Search for a target ionisation energy among films that contain oxygen

From a set of 11 films that contain oxygen, a crystal with an ionisation energy of 7.83 eV, within 0.10 eV, is to be found. For this, PBE calculations in VASP 6.6.1 are carried out on one candidate after another. For each candidate, the mean nearest-neighbour distance has already been calculated. The values are as follows.

```
candidate         crystal structure    film  mean nearest-neighbour distance (Å)
TiSiO4(100)                    Cmmm   6.3 Å                               1.7638
LiTaO3(0001)                    R-3   4.8 Å                               1.9518
NaAlO2(010)                  Pna2_1  10.6 Å                               1.8819
AlGaO3(10-11)                   R-3   4.1 Å                               1.8507
Bi2SeO2(101)                 I4/mmm   3.7 Å                               2.2993
MgZnO2(11-20)                  R-3m   6.1 Å                               2.0113
Li2TaSbO6(11-20)                R-3   5.2 Å                               1.9229
SiO2(010)                    Pna2_1  14.3 Å                               1.6072
Al2CO(11-20)                  P-6m2  10.4 Å                               1.9505
MgZn3O4(010)                     Cm   8.2 Å                               1.9435
TiSnPb2O6(010)                 Amm2  16.0 Å                               2.0386
```

In earlier results for films that contain oxygen, the mean nearest-neighbour distances and ionisation energies mostly move in opposite directions: a larger mean nearest-neighbour distance goes with a lower ionisation energy. The search draws on this.

The first crystal taken up is Bi2SeO2(101), and its ionisation energy is found to be 5.14 eV. This is below the target, so a crystal with a smaller mean nearest-neighbour distance is taken next. The choice is NaAlO2(010), whose mean nearest-neighbour distance is 1.8819 Å, and it gives 5.64 eV. As the value is too low, a candidate with a smaller mean nearest-neighbour distance is selected, namely SiO2(010), with 1.6072 Å. Its result is 8.05 eV. Since the value exceeds the target, the next candidate should have a larger mean nearest-neighbour distance. The calculation for TiSiO4(100), whose mean nearest-neighbour distance is 1.7638 Å, gives 7.76 eV. The crystal thus meets the target of 7.83 eV, and the search concludes.